# Screening of crystals that contain aluminium for a given Debye temperature

Among 11 crystals that contain aluminium, one with a Debye temperature of 655.1 K (tolerance 20.0 K) is sought. Candidates are calculated one by one using HSE06 in the unnamed code. Table of volumes per atom for all candidates, taken from earlier calculations:

| candidate | volume per atom (Å³) |
|---|---|
| Ti2AlMo (P4/mmm) | 15.97 |
| Zn2AlAgTe4 (I-42m) | 29.90 |
| Ta2Al3Pt (P6_3/mmc) | 15.37 |
| NbAl5Co4 (P4/mmm) | 12.14 |
| BaMgAl3 (I-4m2) | 25.05 |
| AlRu3W2 (P4/mmm) | 14.08 |
| Al2Ru3Mo3 (R32) | 14.24 |
| Al2HgTe4 (P-42m) | 32.70 |
| Al4Ni3Rh (P4/mmm) | 12.14 |
| AlAgS2 (P3m1) | 18.39 |
| Al10WMo (P312) | 15.16 |

For crystals that contain aluminium, earlier results link a larger volume per atom to a mostly lower Debye temperature. The next candidate is chosen on that basis.

BaMgAl3 is calculated first and gives 384.3 K.

The value falls short of the target. Next is NbAl5Co4, which has a smaller volume per atom (12.14 Å³). Result: 657.8 K.

The value agrees with 655.1 K within tolerance, which identifies this crystal as the one being searched for.